**Search among crystals of three elements for a target mean nearest-neighbour distance**

The task is to find which of 9 crystals of three elements has a mean nearest-neighbour distance of 1.6667 Å, to within 0.0300 Å. The mean nearest-neighbour distance is calculated for one candidate at a time with PBEsol in GPAW. For guidance, the mean atomic mass of each candidate, already known, is tabulated below.

```
candidate          mean atomic mass (u)
Cr3MoO12 (P4mm)                    27.7
TiMnO3 (R3c)                       30.2
Fe4Ge7Sn (Amm2)                    70.9
Ge2Sn3C (Imm2)                     85.6
LiZrPt2 (Heusler)                 122.1
TiAlRu2 (Heusler)                  69.2
Au2SnBi (P-6m2)                   180.4
Ge5Sn2Se7 (C2/m)                   82.4
NbVN2 (Pmma)                       43.0
```

Earlier results for crystals of three elements show that those with a higher mean atomic mass mostly have a larger mean nearest-neighbour distance. This guides the choice of candidates.

The first calculation, for TiMnO3, yields 1.9185 Å. Being too high, this points towards a lower mean atomic mass. The candidate Cr3MoO12, with a mean atomic mass of 27.7 u, gives 1.6865 Å. The result lies within tolerance of the target of 1.6667 Å, so the search closes with this crystal.